The target is a minimum direct gap of 5.7 eV ± 0.2 eV. Among 12 crystals with the rock-salt structure, candidates are calculated one by one using SCAN (GPAW). Structural relaxation was performed with PBEsol before the property calculations.

For guidance, the already known mean atomic mass of the candidates is tabulated below.

```
candidate  mean atomic mass (u)
InN                        64.4
PbS                       119.6
CsCl                       84.2
BaSe                      108.2
AlN                        20.5
YN                         51.5
CaSe                       59.5
PbSe                      143.1
NaF                        21.0
ScN                        29.5
ZnO                        40.7
MgO                        20.2
```

Candidates are ordered using a trend found earlier for crystals with the rock-salt structure, in which a higher mean atomic mass mostly goes with a smaller minimum direct gap.

For ZnO, the first candidate, the calculated minimum direct gap is 2.9 eV. The value falls short of the target. MgO, whose mean atomic mass is lower at 20.2 u, is calculated next. It gives 5.6 eV. The target of 5.7 eV is met by MgO, with 5.6 eV, after two runs in total.